### Surface energy across films with (10-10) faces: looking for a match

Using PET-OMat-S in UPET 0.3.1, I compute the surface energy of one candidate after another among 9 films with (10-10) faces until one is at 2.706 J/m² to within 0.080 J/m².

The mean nearest-neighbour distance for every candidate is known from previous runs. Here they are:

```json
[
  {"candidate": "CaGa2(10-10)", "crystal structure": "P6_3/mmc", "film": "3.8 Å", "mean nearest-neighbour distance (Å)": 2.7208},
  {"candidate": "Cu2Ag(10-10)", "crystal structure": "P-3m1", "film": "9.3 Å", "mean nearest-neighbour distance (Å)": 2.5451},
  {"candidate": "Ni2Ge(10-10)", "crystal structure": "P6_3/mmc", "film": "10.3 Å", "mean nearest-neighbour distance (Å)": 2.3777},
  {"candidate": "Al2CuIr(10-10)", "crystal structure": "P6_3mc", "film": "10.8 Å", "mean nearest-neighbour distance (Å)": 2.4865},
  {"candidate": "Mn2P(10-10)", "crystal structure": "P-62m", "film": "15.6 Å", "mean nearest-neighbour distance (Å)": 2.3168},
  {"candidate": "Cr2AlC(10-10)", "crystal structure": "P6_3/mmc", "film": "12.3 Å", "mean nearest-neighbour distance (Å)": 2.1237},
  {"candidate": "ZnS(10-10)", "crystal structure": "wurtzite", "film": "6.6 Å", "mean nearest-neighbour distance (Å)": 2.2736},
  {"candidate": "TiMoC2(10-10)", "crystal structure": "R-3m", "film": "5.3 Å", "mean nearest-neighbour distance (Å)": 1.9947},
  {"candidate": "Sr4Se3S(10-10)", "crystal structure": "R-3m", "film": "5.0 Å", "mean nearest-neighbour distance (Å)": 2.9335}
]
```

Previous results for films with (10-10) faces link a larger mean nearest-neighbour distance with a lower surface energy in most cases, and I choose the next candidate with that in mind.

For ZnS(10-10), the first candidate, the result is 0.362 J/m². Below target. Next candidate: TiMoC2(10-10), mean nearest-neighbour distance 1.9947 Å, which is smaller. It gives 2.954 J/m². The linear estimate from the last two results is a mean nearest-neighbour distance of about 2.0214 Å. The closest remaining candidate is Cr2AlC(10-10), at 2.1237 Å, which gives 2.658 J/m². Close enough to 2.706 J/m². This is the one.